**Finding the strain along [11-20] under uniaxial stress at which Ga4In2SbAs5 (P3m1) has the desired volume per atom**

At what strain along [11-20] under uniaxial stress does the volume per atom of Ga4In2SbAs5 (P3m1) reach 27.13 Å³, within 0.03 Å³? This is determined by calculations with PBE in SIESTA. The runs are restricted to the settings -2, -1, 0, +1 and +2 %. Intermediate values cannot be computed.

A first run is made at 0 %. It gives 27.27 Å³. The value obtained is too high. Physically, stretching a crystal usually gives it more volume. The search accordingly proceeds to -1 %, with a result of 27.13 Å³. The target is reached at -1 %, where the value is 27.13 Å³.